Selecting among crystals of space group Ibam by band gap

This search covers 8 crystals of space group Ibam. The goal is a band gap of 0.5 eV within 0.1 eV, and candidates are calculated one after another using LDA in GPAW 26.7.0. Keep in mind that the geometries come from an earlier relaxation with PBEsol.

The table below gives the known mean atomic mass of each candidate.

\begin{tabular}{lr}
\hline
candidate & mean atomic mass (u) \\
\hline
InAg3S2 & 83.8 \\
Na2ZnSe2 & 53.9 \\
Na2ZnS2 & 35.1 \\
Na2CdSe2 & 63.3 \\
Na2CdS2 & 44.5 \\
CuAg3S2 & 75.2 \\
LiAg3S2 & 65.8 \\
NaAg3S2 & 68.5 \\
\hline
\end{tabular}

For crystals of space group Ibam, previous results indicate that the band gap mostly falls as the mean atomic mass rises: a higher mean atomic mass tends to mean a smaller band gap. The choice of candidate follows this trend.

1. We start with NaAg3S2. It gives 1.5 eV.
2. Since the value is too high, the next choice is InAg3S2, whose mean atomic mass of 83.8 u is higher. It yields 0.5 eV.

This is close enough to the target, and the search among the candidates ends here after two runs.